Target strain normal to the plane of NbIr2BiS8 (Pmn2_1): scan in biaxial strain in the (001) plane

This section finds the biaxial strain in the (001) plane giving NbIr2BiS8 (Pmn2_1) a strain normal to the plane of 1.65 %, within 0.20 %, using PET-MAD-S 1.6+D3(BJ) calculations in UPET. The data set contains runs at -2, -1, +1 and +2 % and at no other settings.

Run 1: -1 %, result 0.89 %.

Value so far: too low. Physically, a crystal that is stretched in a plane usually gets thinner across it. The search therefore moves to -2 %, with the result 1.67 %. The result matches 1.65 % within the tolerance. The search ends after two runs.